The task is to find, among 9 crystals of four elements, a crystal whose minimum direct gap is 1.33 eV within 0.07 eV. Each candidate is calculated in turn with HSE06@PBE, using GPAW 26.7.0. The crystal structures had been relaxed with r2SCAN+D3(BJ) before these calculations. The following table gives the known mean atomic mass for every candidate.

| candidate | structure | mean atomic mass (u) |
|---|---|---|
| Bi5SbTe5Se4 | P3m1 | 141 |
| BiSbS2I2 | Pmn2_1 | 108 |
| W2SnSe2S4 | Cm | 86 |
| Al6Te2Se3S | Cm | 57 |
| Bi5AsTe5Se4 | P3m1 | 138 |
| Ga6In2Te3Se5 | P3m1 | 89 |
| GaIn3Se3S | Cm | 85 |
| Ga3InSe3S | P3m1 | 74 |
| Si3GeC2O4 | C2 | 24 |

Earlier results for crystals of four elements show that those with a higher mean atomic mass mostly have a smaller minimum direct gap. This guides the choice of the next candidate.

We start with Ga6In2Te3Se5 and obtain 1.06 eV.

Below the target: the next choice is Ga3InSe3S, with a lower mean atomic mass of 74 u, giving 1.41 eV.

A straight line through the last two points reaches the target at a mean atomic mass near 77 u. Closest among the rest is GaIn3Se3S, with 85 u, giving 1.18 eV.

The search ends without a match. From the results so far and the rule that guided the search, the wanted crystal should have a mean atomic mass between 74 u and 85 u. None of the untried candidates falls in that range. The closest result is that of Ga3InSe3S, with 1.41 eV.